The question here is which of 14 crystals that contain silver has a band gap of 1.047 eV, within 0.060 eV. The band gap is calculated for one candidate at a time with PBE+D3(BJ) in GPAW. The crystal structures had been relaxed beforehand with PBEsol. Listed below is the mean atomic mass of each candidate, which is already known.

| candidate | mean atomic mass (u) |
|---|---|
| AgSbO2 (C2/m) | 65.41 |
| Ag2Au7Sn3 (P3m1) | 162.55 |
| InAgGe2O6 (R-3) | 46.39 |
| AlAg12SiSb2 (Fmm2) | 99.56 |
| Ag5IBrCl3 (Imm2) | 85.25 |
| Ag2HgI4 (I-4) | 131.99 |
| AgNO3 (R-3c) | 33.97 |
| In2Ag2Te3Se (Amm2) | 113.39 |
| RbAgO (I4/mmm) | 69.78 |
| Ag2PbAsP (P4mm) | 105.77 |
| LaAgPb5 (P4/mmm) | 183.25 |
| AlGaAg2Se4 (I-4) | 78.54 |
| Ag3Sn (Pmmn) | 110.58 |
| Zn2InAgTe4 (I-42m) | 107.98 |

Among crystals that contain silver, a higher mean atomic mass has mostly gone with a smaller band gap in earlier results, and the choice of candidates follows this.

For AlAg12SiSb2, the first candidate, the band gap comes out as 0.000 eV. Too low a result points to a lower mean atomic mass, and AgNO3, at 33.97 u, is calculated next, yielding 1.555 eV. Drawing a straight line through the last two results places the target near a mean atomic mass of 55.40 u. The closest remaining candidate is InAgGe2O6, with 46.39 u, which yields 1.085 eV. This crystal is therefore the one that was sought.